Locating a target Debye temperature among crystals of two elements

A Debye temperature of 454.44 K, to within 10.00 K, is the aim of a search among 10 crystals of two elements. Candidates are calculated one at a time with CHGNet 0.3.0 in the chgnet package. The candidates are listed below together with their mean nearest-neighbour distance, taken from earlier calculations.

| candidate | structure | mean nearest-neighbour distance (Å) |
|---|---|---|
| Ga2O3 | R-3c | 1.951 |
| Gd2O3 | R-3c | 2.280 |
| SiO2 | P6_222 | 1.623 |
| MgAg3 | Cu3Au type | 2.949 |
| SiO2 | P3_121 | 1.624 |
| AuPd3 | Cmmm | 2.824 |
| Cu3Pd | Cu3Au type | 2.625 |
| Mg2Ni | antifluorite | 2.654 |
| YAs | rock salt | 2.914 |
| ZnPt3 | Cu3Au type | 2.781 |

Earlier results for crystals of two elements indicate that a larger mean nearest-neighbour distance mostly comes with a lower Debye temperature, and the candidates are chosen with this in mind.

The first candidate is SiO2 (P3_121), for which a Debye temperature of 541.11 K is obtained.

The value lies above the target. The next candidate, Ga2O3, has a larger mean nearest-neighbour distance (1.951 Å) and yields 459.05 K.

The target is met by this crystal, so no further candidates are examined.